## Finding the strain along [001] under uniaxial stress that gives TaVWN3 (Amm2) a chosen uniaxial stress

Below, the strain along [001] under uniaxial stress is varied for TaVWN3 (Amm2) until its uniaxial stress lies within 1.000 GPa of -7.913 GPa. The calculations were done in CP2K with PBEsol. Keep in mind that runs exist for -2.4, -1.2, +1.2 and +2.4 % only.

The first run, at +2.4 %, gives 13.719 GPa. At this point the result is too high. It is known that more stretching needs more tensile stress. The search therefore continues with -1.2 %, and the value becomes -7.353 GPa. This is within the tolerance, so the search stops here.